Target: an in-plane stress of -2.4 GPa for SnPb2Te2Se (Imm2), to within 0.2 GPa. Variable: biaxial strain in the (010) plane. Calculations: PBEsol, VASP. Calculations are available only at -1.6, -0.8, +0.8 and +1.6 %.

An initial calculation at +0.8 % gives 0.9 GPa.

The result is too high. The next setting, -1.6 %, was taken on the side indicated by the fact that more stretching needs more tensile stress. It gave -2.4 GPa.

The deviation from the target -2.4 GPa is within the tolerance, so the search stops here.